Reaching a set volume per atom in FeOsBi2I2 (P2/m) by changing the biaxial strain in the (100) plane

Target: a volume per atom of 24.666 Å³ for FeOsBi2I2 (P2/m), with a tolerance of 0.060 Å³. We vary the biaxial strain in the (100) plane and calculate each case with PBEsol in VASP 6.6.1. Only -1.5, 0, +1.5 and +3 % are possible settings for a run here.

Starting from 0 %, we obtain 23.771 Å³. So far the result is too low. The physics helps here: stretching a crystal usually gives it more volume. Following that, we run +3 % and obtain 24.633 Å³. That is inside the tolerance. No further runs are needed.